Finding the share of In replaced by Sn for a target lattice parameter a in Sc3InB (Pm-3m)

For Sc3InB (Pm-3m), the lattice parameter a depends on the share of In replaced by Sn. This search finds the share of In replaced by Sn that gives a lattice parameter a of 6.512 Å, within 0.003 Å. The calculations are done with PBEsol in VASP. Calculations are restricted to the settings 0, 33.3, 66.7 and 100 %.

Run one uses 66.7 %. It yields 6.524 Å.

Since the value is too high, the setting has to change. Which way to change it is unknown after one run. The run at 100 % gives 6.510 Å. The result is close enough to the target. The search finishes after two runs.